We are looking for a crystal among 10 films that contain gallium whose electron affinity is 5.143 eV, to within 0.050 eV. Each candidate is calculated with optB88-vdW in CP2K, one after the other. We did not relax the structures with the same method. They had been relaxed with r2SCAN before these calculations. Below are the values of band gap for all candidates, as obtained in earlier calculations.

| candidate | crystal structure | film | band gap (eV) |
|---|---|---|---|
| Ga4InP5(010) | Cm | 5.8 Å | 0.56 |
| Ga5AsP3N(100) | Imm2 | 7.5 Å | 0.45 |
| AlGa3As2P2(010) | Cm | 9.8 Å | 0.98 |
| GaIn4Sb5(100) | I-4m2 | 9.3 Å | 0.49 |
| Al2GaAsP2(11-20) | P3m1 | 5.9 Å | 0.55 |
| AlGa2SbAs2(100) | I-4m2 | 4.1 Å | 1.06 |
| Al4GaAs5(010) | Cm | 4.0 Å | 1.99 |
| GaCuO2(11-20) | R-3m | 7.4 Å | 0.52 |
| GaInAs2(11-20) | R3m | 6.2 Å | 0.41 |
| GaIn5N6(10-10) | P31m | 10.4 Å | 0.38 |

A useful guide comes from earlier results for films that contain gallium: where the band gap is larger, the electron affinity is mostly smaller.

A first run for AlGa3As2P2(010) yields 4.432 eV. That is too low, so the next candidate should have a smaller band gap. We chose GaIn5N6(10-10), whose band gap is 0.38 eV, and it gives 5.133 eV. The result lies close enough to 5.143 eV, which makes this crystal the one we wanted. The search ended after two runs.